The aim is to find the biaxial strain in the (0001) plane at which the density of BiFeO3 (R3c) reaches 8.329 g/cm³, within 0.020 g/cm³, using PET-OMat-S calculations in UPET. The available settings are -4.5, -3, -1.5 and 0 %, and runs at settings in between are not possible.

A first run at 0 % comes out at 8.036 g/cm³.

So far the result is too low. It is known that stretching a crystal usually lowers its density. Following this, the search moves to -3 % and obtains 8.337 g/cm³.

The search is complete after two runs, since the value meets the tolerance.

An interpolation between the runs gives about -2.92 % for exactly 8.329 g/cm³.